The task was to set the share of Se replaced by S so that Se (Pm-3m) had a bulk modulus of 77 GPa, within 2 GPa. Calculations with PET-OMat-S in UPET answered it. The available settings were 0, 25, 75 and 100 %. No others could be used.

A first run at 25 % came out at 65 GPa.

The result fell short. We needed a second point, so we ran at 75 %. The value was 76 GPa. The target was 77 GPa, and this result fell within the tolerance. The search ended.